**Finding a crystal with a chosen net spin moment per atom among films that contain palladium**

Among 8 films that contain palladium, we search for one with a net spin moment per atom of 1.66 μB within 0.06 μB, calculating each candidate separately with LDA in SIESTA. All structures used here had first been relaxed with PBE.

Values of density of states near the Fermi level from earlier calculations are collected for all candidates in the following table.

| candidate | crystal structure | film | DOS within 0.2 eV of the Fermi level (states/eV per atom) |
|---|---|---|---|
| CoPd(11-20) | R-3m | 5.4 Å | 1.373 |
| Co2Pd(11-20) | CdI2 type | 5.3 Å | 1.135 |
| Fe2CoPd(110) | P4/mmm | 5.8 Å | 0.766 |
| FePd(11-20) | R-3m | 8.1 Å | 0.912 |
| Fe6CoPd(010) | – | 8 Å, Pd at the surface | 1.007 |
| NiPd5(10-10) | P-3m1 | 9.6 Å | 2.026 |
| Ni2Pd(101) | I4/mmm | 10.3 Å | 1.916 |
| MnZnPd4(010) | P2_1/m | 4.1 Å | 0.429 |

The next candidate was chosen using a trend from earlier results for films that contain palladium: a higher density of states near the Fermi level mostly goes with a smaller net spin moment per atom.

Starting with CoPd(11-20), the calculated net spin moment per atom is 1.13 μB. Since the value is too low, the next candidate is FePd(11-20), with a lower density of states near the Fermi level of 0.912 states/eV per atom. Its result is 1.66 μB. This is within the tolerance, and the search ended after two runs with this crystal.